This search finds the biaxial strain in the (001) plane for which ScIn3N4 (Pm-3m) reaches a volume per atom of 11.777 Å³, with a tolerance of 0.030 Å³. Runs use MACE-MPA-0+D3(BJ) in MACE 0.3.16. Calculations can be set up at -4.5, -3, -1.5 and 0 % and at no other settings.

A first calculation at 0 % yields 12.371 Å³. The current value is too high, and stretching a crystal usually gives it more volume. The search therefore moves to -3 %. The result there is 11.957 Å³. A straight line through the last two runs reaches the target near -4.3 %. The nearest available setting, -4.5 %, gives 11.781 Å³. With this result inside the tolerance, the search ends. It took three runs.